For Li2Se (antifluorite), find the biaxial strain in the (001) plane at which the mean nearest-neighbour distance comes to 2.6264 Å within 0.0009 Å. Each run is a calculation with SevenNet-0 in SevenNet. Runs can be done only at 0, +0.5, +1 and +1.5 %.

The first run, at +1 %, gives 2.6383 Å. Known from physics: stretching a crystal usually moves its atoms apart. With the current value too high, the search moves to 0 % and obtains 2.6265 Å. This meets the target: 0 % gives 2.6265 Å, after two runs.